We have 12 crystals of space group P3m1. We want one with a mean nearest-neighbour distance of 2.774 Å, give or take 0.020 Å. Each candidate is calculated in turn, using PBE in VASP.

We already know the mean atomic mass for every candidate. Here it is:

| candidate | mean atomic mass (u) |
|---|---|
| CuAg2Sn | 99.5 |
| CdHgSeS | 106.0 |
| Si3Ge | 39.2 |
| Ti5NbC3N3 | 34.2 |
| AlCu2Ag | 65.5 |
| AlGa5Sb6 | 92.2 |
| Si5Ge5Sn2 | 61.7 |
| Ga2BAs3 | 62.5 |
| Co2Pd2Te2SeS | 87.1 |
| Si5Ge3Pb4 | 98.9 |
| TaMoCN | 75.7 |
| AlGa2InSb4 | 96.0 |

In earlier results for crystals of space group P3m1, mean atomic mass and mean nearest-neighbour distance mostly rise together. So we pick candidates by their mean atomic mass. We start with Co2Pd2Te2SeS. The result is 2.543 Å. Since the value is too low, a crystal with a higher mean atomic mass is chosen next. This is CuAg2Sn, with 99.5 u, and it gives 2.772 Å. So this is the crystal that matches the target of 2.774 Å. The search ends.